Calculations with r2SCAN in VASP serve to establish the pressure at which ScNi2 (cubic Laves) attains a density of 6.90 g/cm³, within 0.02 g/cm³. The available runs are restricted to the settings 0, 2.5, 5 and 10 GPa.

The search starts at 0 GPa, where the result is 6.69 g/cm³. As the current value is too low and pressure raises the density, the search moves to 5 GPa. The result there is 6.90 g/cm³. This meets the target within the tolerance, and the search is concluded.